## Search among crystals with the zinc-blende structure for a target maximum zone-centre phonon frequency without LO shift

The maximum zone-centre phonon frequency without LO shift is calculated with PBE+D3 in Quantum ESPRESSO for one candidate at a time, until one of 10 crystals with the zinc-blende structure gives 443.6 cm⁻¹ within 20.0 cm⁻¹. From previous calculations, the mean nearest-neighbour distance is available for each candidate. These values are given below.

```
candidate  mean nearest-neighbour distance (Å)
BN                                       1.565
AlSb                                     2.680
InAs                                     2.652
AlN                                      1.899
InSb                                     2.850
AlP                                      2.372
GaN                                      1.959
InP                                      2.565
InN                                      2.170
AlAs                                     2.464
```

For crystals with the zinc-blende structure, earlier calculations indicate that the maximum zone-centre phonon frequency without LO shift is mostly lower where the mean nearest-neighbour distance is larger. Candidates are selected with this in mind.

First, InP is calculated. Its maximum zone-centre phonon frequency without LO shift is 291.7 cm⁻¹.

Since the value is too low, AlP is calculated next for its smaller mean nearest-neighbour distance of 2.372 Å. The result is 434.6 cm⁻¹.

The crystal sought is thus identified after two runs.